At what share of Ti replaced by Hf does the refractive index of TiO2 (P4_2/mnm) come to 2.328, within 0.030? I answered this with PBE calculations in VASP 6.6.1. Only a fixed set of settings was available for the calculations, namely 0, 25, 50, 75 and 100 %, so the answer has to be one of these.

Starting at 50 % gives a value of 2.474. The value is above the target, but with only one result the direction is unclear, so I tried 25 % next, which gives 2.645. The last two runs, joined by a straight line, point to about 71 %. At 75 %, the closest setting to that, the value is 2.316. This is within the tolerance, so the search ended here.

The table below lists all of the runs described above, in the order in which they were carried out.

```
share replaced (%)  long-wavelength refractive index
50                                             2.474
25                                             2.645
75                                             2.316
```